Reaching a target density in LaFeS3 (R3m) by varying the pressure

Which pressure gives LaFeS3 (R3m) a density of 5.357 g/cm³, within 0.030 g/cm³? We find out by calculation with PBE in VASP. Only the settings 0, 1.5, 3, 4.5 and 6 GPa are open to us.

At 1.5 GPa, the first run yields 5.020 g/cm³. So far the value is too low. We know that pressure raises the density. The search therefore moves to 4.5 GPa. The result is 5.274 g/cm³. By a linear estimate, the target lies at about 5.5 GPa. The nearest setting available is 6 GPa, which yields 5.377 g/cm³. That result is close enough to the target of 5.357 g/cm³. The search stops here.